### Searching crystals of space group R3m for a wanted bulk modulus

This entry records a search among 11 crystals of space group R3m for a bulk modulus of 181.0 GPa, within 6.0 GPa. I run PET-OMat-S+D3(BJ) in UPET 0.3.1 for one candidate at a time.

From earlier calculations I already have the volume per atom for every candidate, listed below.

| candidate | volume per atom (Å³) |
|---|---|
| Zn2BeS3 | 17.6 |
| InSe | 29.3 |
| Y2Sc2InN5 | 12.8 |
| InTe | 35.2 |
| TiSiC2 | 11.6 |
| Sc2AlIn2N5 | 11.2 |
| InS | 26.2 |
| Zn2HgS3 | 21.5 |
| Al4TeSe2S | 25.0 |
| AlGa4Sb5 | 28.9 |
| MoSeS | 18.5 |

I rely on a trend seen in earlier results for crystals of space group R3m: those with a larger volume per atom mostly have a lower bulk modulus.

I start with AlGa4Sb5, which gives 49.3 GPa. The result is too low. Next is Y2Sc2InN5, whose volume per atom is smaller at 12.8 Å³, and it gives 179.2 GPa. This is the crystal I was looking for.